The question here is at which biaxial strain in the (001) plane the strain normal to the plane of BaSrTi2O6 (Fm-3m) reaches 1.207 %, within 0.300 %. We answer it with rigid-ion Morse calculations in LAMMPS. The available settings are limited to -2.4, -1.2, +1.2 and +2.4 %.

We start at +1.2 % and get -1.233 %.

Our current value is too low, and a crystal that is stretched in a plane usually gets thinner across it. The search therefore moves to -1.2 %, which gives 1.344 %.

The result is close enough to the target, so we are done after two runs.